The question: at which biaxial strain in the (100) plane does the minimum direct gap of CO2 (Pnma) reach 10.595 eV, within 0.004 eV? Calculations with G0W0@PBEsol in VASP 6.6.1 answer it. The atomic positions and cells had already been relaxed with HSE06+D3. Only the settings -2.25, -1.5, -0.75 and 0 % are open to us.

The first run, at 0 %, gives 10.624 eV.

The first run used an extreme setting. Its value is too high. Only settings on one side remain. The next run uses -0.75 %. It gives 10.595 eV. That result is close enough to the target of 10.595 eV. The search stops here.